# The defect formation energy of point defects in crystals that contain zirconium: a search for a given value

Among 10 point defects in crystals that contain zirconium, a crystal with a defect formation energy of 2.83 eV within 0.20 eV is sought. The candidates are calculated one after another with MACE-MPA-0 in MACE. Earlier calculations provide the outward shift of the neighbours for each candidate, as summarized below.

| candidate | crystal structure | defect | mean outward shift of neighbours (Å) |
|---|---|---|---|
| ZrHfTiN3 | I4mm | Ti vacancy, cell of 29 atoms | 0.103 |
| Zr2Ti3N5 | C2/m | Zr vacancy, cell of 29 atoms | 0.021 |
| Zr4GeSb7 | Pm | Sb vacancy (site 7 of 7), cell of 23 atoms | -0.073 |
| LiYZrHf | P3m1 | Li-on-Zr antisite, cell of 36 atoms | -0.017 |
| ZrHf3Si4Se2S2 | I4mm | Hf vacancy (next to 4 S, 1 Se and 4 Si), cell of 47 atoms | -0.002 |
| Ba4Zr3SnO12 | P4/mmm | O vacancy (site 2 of 5), cell of 39 atoms | 0.086 |
| Zr2AlC | P6_3/mmc | C vacancy, cell of 31 atoms | 0.053 |
| ZrTiPb2O6 | Imm2 | Ti-on-Zr antisite, cell of 40 atoms | -0.095 |
| Zr3HfO8 | Pmm2 | O vacancy (site 6 of 6), cell of 23 atoms | 0.074 |
| ZrHf3C4 | Cmmm | Zr vacancy, cell of 31 atoms | 0.093 |

Among point defects in crystals that contain zirconium, a larger outward shift of the neighbours has been found in earlier results to go mostly with a higher defect formation energy, and the selection was guided accordingly.

Calculation of the Zr vacancy in ZrHf3C4 as the first candidate yields 7.77 eV.

The value is too high, and the Sb vacancy in Zr4GeSb7, having a smaller outward shift of the neighbours of -0.073 Å, is therefore examined. It gives 1.04 eV.

A straight line through the last two results places the target at an outward shift of the neighbours of about -0.029 Å. Of the remaining candidates, the Li-on-Zr antisite in LiYZrHf comes nearest (-0.017 Å) and gives 0.85 eV.

The rule of thumb is not borne out by the Li-on-Zr antisite in LiYZrHf, whose result lies further from the target. Factors other than the outward shift of the neighbours are evidently involved, and further candidates are calculated. To raise the result, a crystal with a larger outward shift of the neighbours is selected: the C vacancy in Zr2AlC (0.053 Å). Its calculation yields 2.90 eV.

This crystal meets the target within the tolerance and is thus the one being looked for.